Calculations with PBEsol in VASP 6.6.1 determine the biaxial strain in the (010) plane that brings the mean nearest-neighbour distance of Zn4TeSeS2 (Pmm2) to 2.3901 Å within 0.0020 Å. Runs are possible only at -3, -2, -1 and 0 %.

Starting at −2 %, the result is 2.3790 Å.
−1 % comes next, because the value is too low and stretching a crystal usually moves its atoms apart. It yields 2.3910 Å.
That matches 2.3901 Å within tolerance, and the search stops here, after two runs.
Interpolation between runs puts exactly 2.3901 Å at about −1.08 %.